Which of 10 crystals of space group I-4m2 has a maximum zone-centre phonon frequency without LO shift of 242 cm⁻¹, within 5 cm⁻¹? The maximum zone-centre phonon frequency without LO shift is calculated for one candidate at a time with Stillinger-Weber in LAMMPS.

The bulk modulus of each candidate is known from previous calculations:

```
candidate   bulk modulus (GPa)
Cd5TeSe2S2                  53
Cd2HgSeS2                   61
Cd2HgTe2Se                  46
Hg7Se2S5                    63
Hg3TeS2                     56
Zn3Hg2Te5                   48
Hg5Se2S3                    61
Cd7Se2S5                    59
Zn7Se2S5                    82
Cd4HgSe5                    53
```

Among crystals of space group I-4m2, a higher bulk modulus mostly goes with a higher maximum zone-centre phonon frequency without LO shift, according to earlier results. The search uses this.

The search starts with Hg5Se2S3, which gives 344 cm⁻¹. The value is above the target, so Cd2HgTe2Se comes next. Its bulk modulus, 46 GPa, is lower, and its result is 239 cm⁻¹. This crystal meets the criterion, so no further candidates are checked.